The task is to find, among 10 sheets that contain selenium, a crystal with an interlayer binding energy of 0.48 J/m², within 0.01 J/m². We calculate the interlayer binding energy for one candidate after another, with PBE+D3(BJ) in GPAW.

The table below summarizes the layer spacing of each candidate, taken from earlier calculations.

| candidate | form | layer spacing (Å) |
|---|---|---|
| Bi2Te2Se | parallel, Te over Bi | 10.277 |
| ZrTeSe | parallel, Se over Se | 6.355 |
| SiSeS | parallel, Se over Se | 5.899 |
| Sb2Te2Se | turned 180°, Se over Te | 10.898 |
| MoSe2 | parallel, Se over a hollow | 6.355 |
| SbAsTeSe2 | parallel, Se over Se | 10.419 |
| TiTeSe | parallel, Se over Ti | 6.495 |
| NbSe2 | turned 180°, Se over Nb | 6.334 |
| Bi2TeSe2 | parallel, Se over Te | 9.692 |
| Bi2Se3 | turned 180°, Se over Bi | 9.657 |

The choice is guided by what earlier results show for sheets that contain selenium. Within this group, a larger layer spacing mostly comes with a lower interlayer binding energy.

For Bi2TeSe2, the first crystal we calculate, the interlayer binding energy is 0.41 J/m². That lies below the target, so we look for a smaller layer spacing. The choice is Bi2Se3, whose layer spacing is 9.657 Å, and the result is 0.38 J/m². This result for Bi2Se3 lies further from the target, which the rule of thumb did not predict. So the layer spacing is only part of the picture, and we carry on. Since the value is too low, the next candidate should have a smaller layer spacing. We take TiTeSe, with 6.495 Å, which gives 0.48 J/m². That matches the target of 0.48 J/m², so this is the crystal we wanted, and the search is complete after three runs.